The question was which of 12 films that contain zinc would reach a surface energy of 0.93 J/m², to within 0.03 J/m². To answer it, the surface energy was calculated for one candidate after another with r2SCAN, using the unnamed plane-wave code. For each candidate, the mean nearest-neighbour distance was known from earlier calculations. The values were as follows.

```
candidate         crystal structure    film  mean nearest-neighbour distance (Å)
LaZnPO(100)                  P4/nmm   6.0 Å                                2.320
Zn3Hg2Se5(100)                 Imm2   8.2 Å                                2.448
Mg2ZnCd2S5(100)                Imm2   6.0 Å                                2.395
K2ZnCdBi2(11-20)              P-6m2   7.2 Å                                2.967
ZnTe(11-20)                  P6_422   9.2 Å                                2.617
MgZnO2(110)                  P4/mmm   8.5 Å                                2.106
Zn2AuPd(110)                Heusler   6.6 Å                                2.634
MgZn4O5(110)                 I4/mmm   4.3 Å                                2.109
ScZnAlO4(11-20)                 R3m   4.8 Å                                1.866
SrZnAu5(100)                  I-4m2   7.1 Å                                2.758
ZnInAsSe(11-20)                 R3m  16.7 Å                                2.483
K4ZnP2(11-20)                  R-3m  11.2 Å                                2.766
```

Earlier results showed a trend for films that contain zinc: those with a larger mean nearest-neighbour distance mostly had a lower surface energy. This guided which candidate was tried.

The search began with K2ZnCdBi2(11-20). Its surface energy came out as 0.36 J/m².

The value was too low. The next candidate therefore had a smaller mean nearest-neighbour distance: ZnInAsSe(11-20), with 2.483 Å, which gave 0.45 J/m².

Since the result was below the target, I moved to a smaller mean nearest-neighbour distance and took MgZnO2(110) (2.106 Å). This gave 0.95 J/m².

Since this was close enough to 0.93 J/m², this crystal was the one looked for and the search ended after three runs.